Which of 10 crystals that contain aluminium has a minimum direct gap of 1.1 eV, within 0.2 eV? To answer this, the minimum direct gap of one candidate after another is calculated with WC in FLEUR MaX-R8.1. Structural relaxation was carried out in advance with PBE, and the values were calculated for those structures. The following table lists the candidates together with their known mean atomic mass.

```
candidate          mean atomic mass (u)
Ga3AlN4 (P3m1)                    36.52
YAlN2 (I4_1/amd)                  35.98
YAl3N4 (Cmmm)                     28.23
ScAl2InO6 (P-3m1)                 30.97
Sc4AlN5 (C2/m)                    27.68
NbAlFe2 (Heusler)                 57.89
Sc3AlO6 (R3)                      25.78
Al2GaAs3 (P3m1)                   58.08
LaLuAl2O6 (R32)                   46.38
GaAlAs2 (R3m)                     61.64
```

Earlier results for crystals that contain aluminium show that those with a higher mean atomic mass mostly have a smaller minimum direct gap. This trend guides the choice of the next candidate. We begin with YAl3N4, for which the calculation gives 1.7 eV. To bring the value down toward the target, we move to a higher mean atomic mass with YAlN2, whose mean atomic mass is 35.98 u. Its result is 1.1 eV. That value is close enough to the target of 1.1 eV, so this crystal is the one sought.